The question is which of 9 crystals of space group C2/m has a band gap of 0.915 eV, within 0.200 eV. The band gap is calculated for one candidate at a time with PBE+D3 in Quantum ESPRESSO 7.5. All calculations used structures that had previously been relaxed with PBEsol. The candidates are listed below together with their mean atomic mass, which is known in advance.

| candidate | mean atomic mass (u) |
|---|---|
| BaCO3 | 39.47 |
| Au3SnBi2 | 187.93 |
| CdCuS2 | 60.02 |
| In2Au3Sn | 156.54 |
| ZnCuS2 | 48.26 |
| ZnSnO3 | 46.42 |
| Li5SbO5 | 21.50 |
| Al2O3 | 20.39 |
| In2O3 | 55.53 |

The choice of the next candidate is guided by earlier results for crystals of space group C2/m, in which a higher mean atomic mass is mostly accompanied by a smaller band gap. The search starts with ZnCuS2, for which the calculation gives 0.000 eV. As the value is too low, a candidate with a lower mean atomic mass is selected, namely Li5SbO5, with 21.50 u. Its result is 3.181 eV. The straight line defined by the two most recent results reaches the target at a mean atomic mass near 40.56 u. Accordingly, BaCO3 is calculated next, its mean atomic mass of 39.47 u being the closest among those left. The result is 4.397 eV. The result for BaCO3 moved away from the target, contrary to the rule of thumb, which shows that the mean atomic mass is not the only factor. The search continues. To bring the result down, a candidate with a higher mean atomic mass is needed. The next calculation is for ZnSnO3, with a mean atomic mass of 46.42 u, and gives 0.900 eV. This crystal is therefore the one sought, and the search ends here.